At which biaxial strain in the (001) plane does the minimum direct gap of ScTaPb2O6 (Pmm2) reach 2.55 eV, within 0.01 eV? Calculations with revTPSS in VASP answer this question. Geometries come from an earlier relaxation with PBEsol. Only the following settings are available for the runs: -2, -1, 0, +1 and +2 %.

The search begins at 0 %, which gives 2.57 eV. Too high so far. A single run cannot show the direction, so the next run is at −1 %, which gives 2.60 eV. A straight line through the last two runs reaches the target at about +0.7 %. The nearest available setting is +1 %, which gives 2.55 eV. With this, the search is complete after three runs.

All runs described above are listed below in the order in which they were made.

```
strain (%)  minimum direct gap (eV)
0                              2.57
−1                             2.60
1                              2.55
```